We look for the pressure at which BaSrTi2O6 (P4/mmm) has a volume per atom of 12.567 Å³. A result within 0.020 Å³ of this counts as a match. All runs use PBE in GPAW. Only the following settings are open to us for calculations: 0, 1.5, 3 and 6 GPa. Any answer must come from one of these.

The first run, at 3 GPa, gives 12.453 Å³.

At this point the result is too low. Here a basic fact helps us: pressure lowers the volume per atom. Following it, we choose 0 GPa for the next run and obtain 12.670 Å³.

A linear estimate from the last two runs puts the target at about 1.4 GPa. The nearest setting we can use is 1.5 GPa, which gives 12.559 Å³.

We have reached 12.567 Å³ within the tolerance, and the search ends here.